Which of 9 crystals of space group Amm2 has a maximum zone-centre phonon frequency without LO shift of 431 cm⁻¹, within 10 cm⁻¹? The maximum zone-centre phonon frequency without LO shift is calculated with PET-OMat-S in UPET, one candidate at a time. Each candidate is listed with its mean atomic mass, which is known beforehand.

| candidate | mean atomic mass (u) |
|---|---|
| Mn3Ni3Ge2 | 60.8 |
| Al4As3P | 45.5 |
| In4As3P | 89.4 |
| Sc3V3Bi2 | 88.2 |
| Zn2CdNiO4 | 45.7 |
| Ti3SiN2 | 33.3 |
| Ga4As3P | 66.8 |
| Al3CoCuRu | 50.7 |
| Nb2VCN2 | 46.1 |

In earlier results for crystals of space group Amm2, the mean atomic mass and the maximum zone-centre phonon frequency without LO shift mostly change in opposite directions: a higher mean atomic mass is accompanied by a lower maximum zone-centre phonon frequency without LO shift. The choice of candidates follows this trend.

A first calculation is made for Ga4As3P, giving 323 cm⁻¹.

As the value lies below the target, Al3CoCuRu is selected, having a lower mean atomic mass of 50.7 u. It gives 370 cm⁻¹.

Too low a value calls for a lower mean atomic mass, and Al4As3P, with 45.5 u, is calculated next, yielding 390 cm⁻¹.

A straight line through the last two results puts the target at a mean atomic mass of about 34.8 u. Of the candidates left, Ti3SiN2 comes nearest, at 33.3 u. It gives 662 cm⁻¹.

On the basis of the results obtained and the rule by which the search was guided, the wanted crystal is expected to have a mean atomic mass between 33.3 u and 45.5 u. No untried candidate falls within this range, and the search is therefore closed without a match. The closest result, 390 cm⁻¹, was obtained for Al4As3P.